Using PBE+D3(BJ) in GPAW, the density was computed candidate by candidate to find, among 12 crystals that contain arsenic, one at 5.493 g/cm³ within 0.300 g/cm³.

The previously known mean atomic mass of the candidates is tabulated below.

| candidate | mean atomic mass (u) |
|---|---|
| As2S3 (P-1) | 49.20 |
| ScIn2AsP2 (P-6m2) | 68.58 |
| Al2InAs2P (Imm2) | 58.27 |
| Cd2AsI (R3m) | 106.66 |
| ReAsF (P-6m2) | 93.38 |
| Sb3AsSe3 (R3m) | 96.73 |
| Ga3InAs2P2 (Cm) | 66.97 |
| TaAs2 (I4/mmm) | 110.26 |
| AlGaBAs3 (P6_3mc) | 55.38 |
| GaInBiAs (Pmm2) | 117.11 |
| ZnCdAs2S6 (C2) | 52.00 |
| PtAs2 (CdI2 type) | 114.97 |

Candidates were chosen according to earlier findings for crystals that contain arsenic, in which a higher mean atomic mass mostly accompanied a higher density.

First, 6.452 g/cm³ was obtained for GaInBiAs. As the result was too high, Cd2AsI followed, with a lower mean atomic mass of 106.66 u. It gave 5.400 g/cm³. The result met the target of 5.493 g/cm³ within the tolerance, and this crystal was taken as the one sought.